**Search over pressure for a target lattice parameter a of Os2B3C (Pmn2_1)**

At which pressure does the lattice parameter a of Os2B3C (Pmn2_1) reach 2.834 Å, within 0.002 Å? PBE calculations in VASP 6.6.1 answer this. The answer is limited to the computed settings, which are 0, 4, 8 and 12 GPa.

The first run, at 0 GPa, gives 2.846 Å. The current result is too high, and pressure usually shortens the lattice parameters. The search therefore moves to 8 GPa. This gives 2.823 Å.

Drawing a straight line through the last two runs puts the target near 4.2 GPa. The closest available setting is 4 GPa, which gives 2.835 Å. The result meets the target of 2.834 Å within the tolerance. The search is complete.

Below is a list of all runs, in the order in which they were made.

| pressure (GPa) | a (Å) |
|---|---|
| 0 | 2.846 |
| 8 | 2.823 |
| 4 | 2.835 |